# Finding the biaxial strain in the (001) plane that gives GeSn3O8 (I-42m) a target in-plane stress

For GeSn3O8 (I-42m), I want the biaxial strain in the (001) plane that puts the in-plane stress at 9.9 GPa, within 1.0 GPa. The runs use PET-MAD-S 1.6 in UPET. I can give results for -2.4, -1.2, +1.2 and +2.4 % only, since these are the settings at which runs are possible.

At +1.2 %, the first result is 5.3 GPa. So far the result is too low, and more stretching needs more tensile stress. I therefore tried +2.4 % next and got 10.1 GPa. With this, the search is done. The result is within the tolerance, and it took two runs. Interpolating between the runs, I estimate that exactly 9.9 GPa lies at about +2.35 %.